**Screening the entropy at 298 K of crystals of three elements**

The search covers 11 crystals of three elements, looking for an entropy at 298 K of 22 J/(K·mol of atoms) with a tolerance of 1 J/(K·mol of atoms). Each candidate is calculated separately with PBEsol in VASP 6.6.1.

The following table collects the volume per atom of each candidate from earlier calculations.

| candidate | volume per atom (Å³) |
|---|---|
| ZnCd3Te4 (P-43m) | 32.54 |
| CsInSe2 (I4/mcm) | 32.38 |
| NiSbS (P2_13) | 16.74 |
| Y4CuIr3 (Im-3m) | 19.50 |
| YScSb2 (P4/mmm) | 26.71 |
| La4TeS3 (Pm-3m) | 26.74 |
| Y4SeS3 (Pm-3m) | 21.02 |
| CaCdF4 (P4/mmm) | 13.22 |
| Rb3TaO8 (I-42m) | 16.55 |
| Cu2SiO3 (Cmc2_1) | 11.78 |
| NaTlO2 (R-3m) | 13.49 |

Within crystals of three elements, those with a larger volume per atom have mostly shown a higher entropy at 298 K in earlier results, and the selection follows this rule. The first candidate is CaCdF4, with an entropy at 298 K of 25 J/(K·mol of atoms). With the result above the target, the search moves to a smaller volume per atom and takes Cu2SiO3 (11.78 Å³), which gives 22 J/(K·mol of atoms). The search therefore ends here, with this crystal as the one sought.